Screening films that contain tellurium by ionisation energy

Among 13 films that contain tellurium, which one reaches an ionisation energy of 4.5 eV, within 0.1 eV? Calculations with r2SCAN in the unnamed plane-wave code go through them one at a time. Here is the band gap for each candidate, taken from earlier calculations.

```
candidate           crystal structure                     film  band gap (eV)
Zn2CdTe3(100)                   I-4m2                    8.8 Å          2.062
MgZn2Cd2Te5(11-20)                R3m                    6.7 Å          2.148
Zn4CdTeSe4(11-20)                 R3m                    8.2 Å          2.062
ZnCd4Te4Se(100)                 I-4m2                    9.0 Å          1.756
CdPb4Te5(110)                    I4/m                    7.1 Å          1.167
Hg2Pb3Te5(11-20)                    –  11 Å, Hg at the surface          0.634
Ag2HgSiTe4(100)                 I-42m                    6.3 Å          1.220
HgZnTe2(110)                    I-42d                    8.9 Å          1.473
Ga2In2Te5S(010)                    Cm                    4.2 Å          1.609
MgHgTe2(11-20)                    R3m                    4.6 Å          2.290
Mg2Zn4Te3S3(010)                   Cm                   18.5 Å          1.873
GeSn4Te5(100)                      I4                    4.9 Å          0.574
MgTe(10-10)                 NiAs type                   18.1 Å          1.644
```

Earlier results for films that contain tellurium show that those with a larger band gap mostly have a higher ionisation energy, which helps guide the choice. The first candidate is Mg2Zn4Te3S3(010), with an ionisation energy of 5.5 eV. That is too high, so a crystal with a smaller band gap is next: Hg2Pb3Te5(11-20), whose band gap is 0.634 eV. It gives 5.0 eV. Too high, so the next pick has a smaller band gap. That is GeSn4Te5(100), at 0.574 eV, and it comes out at 4.5 eV. That matches 4.5 eV closely enough, so this crystal is the one.